We want the biaxial strain in the (0001) plane at which HfMoN2 (P-3m1) has an in-plane stress of 4.475 GPa, to within 1.000 GPa. To find it we run PET-OMat-S in UPET 0.3.1 at several settings. Runs are possible only at -3, -1.5, +1.5 and +3 %.

Our first setting is +3 %. It gives 9.268 GPa. The current result is too high. It helps to recall that more stretching needs more tensile stress. Following that, we moved to +1.5 %, with a result of 4.932 GPa. The result lies within the tolerance, and we stop the search at this point.